The aim is to identify one of 10 crystals that contain phosphorus with a longitudinal speed of sound of 11.34 km/s, accurate to 0.09 km/s, and optB88-vdW calculations in CP2K are carried out candidate by candidate.

As a starting point, the volume per atom of every candidate is available from earlier calculations, and these values are given in the following table.

| candidate | volume per atom (Å³) |
|---|---|
| Al3BAs2P2 (P3m1) | 19.9 |
| GaP (zinc blende) | 21.1 |
| Al3As2P (I-4m2) | 22.6 |
| Al3GaSb3P (R3m) | 27.6 |
| BP (wurtzite) | 11.8 |
| TaP (rock salt) | 16.3 |
| La4PTe3 (Pm-3m) | 32.9 |
| NbP (I4_1md) | 16.2 |
| GaAlP2 (P-4m2) | 20.9 |
| PdP2 (Pa-3) | 16.3 |

Earlier results for crystals that contain phosphorus show that those with a larger volume per atom mostly have a lower longitudinal speed of sound, and this trend guided the choice of candidates.

The first candidate is PdP2, whose longitudinal speed of sound comes out as 6.64 km/s. Too low a result leads next to BP, whose volume per atom of 11.8 Å³ is smaller, and the calculation gives 11.34 km/s. The crystal thus satisfies the requirement, and the search concluded after two runs.